Among 12 crystals of space group I4/mmm, one with an elastic constant C33 of 338 GPa, within 10 GPa, is wanted. Calculations with PBE in the unnamed code treat one candidate at a time.

Earlier calculations give the volume per atom of every candidate. These values are collected in the following table.

| candidate | volume per atom (Å³) |
|---|---|
| TaAl2Ni | 14.8 |
| LaC2 | 17.1 |
| ZrAl3 | 17.5 |
| YScSi | 22.9 |
| TiAl3 | 15.8 |
| TaW3Si8 | 13.9 |
| Y2Sc3N5 | 12.9 |
| Be12Co | 8.0 |
| HfAl3 | 17.2 |
| Na4LiBr5 | 26.3 |
| Cs2RbI3 | 58.1 |
| Sc2SeO2 | 15.0 |

Among crystals of space group I4/mmm, a larger volume per atom has in earlier results mostly gone together with a lower elastic constant C33. The search draws on this tendency.

1. Starting with ZrAl3, we obtain 203 GPa.
2. The next candidate, Y2Sc3N5, has a smaller volume per atom of 12.9 Å³, since the last result was too low. It gives 343 GPa.

The tolerance is satisfied. The search ends with this crystal.